Search over share of Sc replaced by La for a target density of ScCoTe (half-Heusler)

Using GPAW 26.7.0 with PBE, we change the share of Sc replaced by La for ScCoTe (half-Heusler) until its density lies within 0.040 g/cm³ of 7.470 g/cm³. Runs can be done only at 0, 25, 50, 75 and 100 %.

At 50 %, the first result is 7.290 g/cm³. Since one run cannot tell which way raises the value, the next run is at 100 %, giving 7.694 g/cm³. From a straight line through the last two points, the target lies at about 72 %. At 75 %, the nearest available setting, the run gives 7.482 g/cm³. That meets the target 7.470 g/cm³ within the tolerance. Search complete after three runs.